## Al2O3 (R-3c): search over pressure for a target minimum direct gap

Calculations with HSE06@PBE in GPAW were used to find the pressure that brought the minimum direct gap of Al2O3 (R-3c) to 8.072 eV, within 0.020 eV. Geometry: relaxed with PBEsol prior to the calculations recorded here. We could run the calculations at 0, 1.5, 3 and 6 GPa, and at no other settings.

A first calculation at 6 GPa gave 8.279 eV. The first run had used a setting at one end of the range, and its result was too high. Only settings on one side were left, so 3 GPa came next. It gave 8.136 eV. The last two results, joined by a straight line, put the target near 1.7 GPa. The next run was at 1.5 GPa, the closest available, and gave 8.058 eV. That met the target within the tolerance. The search was closed after three runs.